For Ga3P2N (Cc), the band gap should come to 1.006 eV, within 0.010 eV. Calculations with PBEsol in VASP determine the strain along [100] under uniaxial stress needed. Calculations are available only at the following settings: 0, +1, +2 and +3 %.

A first calculation at 0 % yields 1.073 eV. Starting at an extreme setting gave a value above the target. The remaining candidates therefore all lie on one side, and +2 % is tried next. The result is 0.940 eV. From the last two runs, a linear estimate gives about +1.0 %. The closest available setting, +1 %, yields 1.009 eV. This lies within the tolerance of the target, so the search ends after three runs.